We are looking for a crystal among 11 crystals that contain silicon with an effective hole mass of 2.29 mₑ, give or take 0.08 mₑ. Each candidate is calculated in turn with mBJ in VASP. Before these calculations, all structures were relaxed with PBEsol.

From previous calculations, we already know the band gap of every candidate. They are listed below.

```
candidate           band gap (eV)
SiGe3O8 (R-3)               3.227
Cd4SiGeO8 (P3m1)            3.361
TiSi4C5 (R3m)               1.521
SiO2 (rutile)               6.837
SrLi2SiO4 (P3_121)          7.202
SiGeO4 (I-4m2)              5.052
SiGeAs2O (P2_1)             1.220
SiO2 (P4_32_12)             8.704
Si2SnPbO8 (Imm2)            2.468
TiSi2C3 (P3m1)              1.614
MgSiO3 (Pnma)               7.268
```

To choose among the candidates, we lean on earlier results for crystals that contain silicon. In those, a larger band gap mostly came with a larger effective hole mass. The first candidate is MgSiO3, and its effective hole mass comes out as 1.73 mₑ. The result is below the target, so we move to a larger band gap and try SiO2 (P4_32_12), at 8.704 eV. It gives 2.34 mₑ. This is close enough to the target of 2.29 mₑ, so the search ends with this crystal after two runs.